We next determine the biaxial strain in its plane that gives W2Se3S (single layer) a minimum direct gap of 1.375 eV, within 0.010 eV, through a series of PBE calculations in VASP. Runs are available at 0, +0.5, +1 and +2 % and at no other settings.

Beginning at 0 %, we find 1.591 eV. Because the first run was already at a limit of the range and came out too high, the remaining choices all fall on one side. +0.5 % was next in line and produced 1.535 eV.

A straight line through the last two runs reaches the target at about +1.93 %. The nearest available setting is +2 %, which gives 1.371 eV. This is close enough to 1.375 eV to satisfy the tolerance, and the search stops at this point.